The task is to find the strain along [100] under uniaxial stress at which NbW2Mo2 (Fmmm) has a volume per atom of 16.224 Å³, allowing a deviation of 0.010 Å³. To do so, we perform calculations with PET-MAD-S 1.6 in UPET 0.3.1. It should be kept in mind that runs are possible at -1, 0, +1 and +2 % and at no other settings.

At 0 %, the calculated value is 16.299 Å³.

The current value is too high. From physics we expect the following: stretching a crystal usually gives it more volume. Following this, we continue with −1 % and obtain 16.229 Å³. This is within the tolerance of the target, so the search ends here after two runs.